## Adjusting the biaxial strain in the (110) plane to set the minimum direct gap of K2Si2O5 (I4_1/a)

Calculations with PBE+D3 in SIESTA 5.4.2 were made to find at which biaxial strain in the (110) plane the minimum direct gap of K2Si2O5 (I4_1/a) would come to 4.591 eV, with a tolerance of 0.005 eV. Before these calculations, the structures had been relaxed with a different method, PBEsol. Only the settings -2, -1, 0, +1 and +2 % were open to calculation.

The search began at 0 %, where the value came out at 4.630 eV. The value was too high. Since one run alone did not indicate the direction, a second one followed at +2 %, giving 4.541 eV. A straight line through the two most recent runs met the target at roughly +0.9 %. Since +1 % was the nearest available setting, it was taken next. It gave 4.590 eV. This lay within the tolerance of the target, and the search ended there after three runs.